We seek the biaxial strain in the (100) plane at which ScAlSi2O7 (C2) has an in-plane stress of 2.0 GPa. A deviation of 0.4 GPa is accepted. The in-plane stress is calculated with SevenNet-l3i5, using SevenNet. Only the settings -1.5, -0.75, +0.75 and +1.5 % can be computed. Values between them are not available.

A first calculation at -0.75 % yields -1.8 GPa. So far the result is too low. It is known that more stretching needs more tensile stress. The search therefore moves to +1.5 %. The value there is 3.6 GPa. The last two runs define a straight line. It meets the target at roughly +0.83 %. The closest setting available is +0.75 %, with a result of 1.8 GPa. The result is close enough to 2.0 GPa. The search is complete after three runs.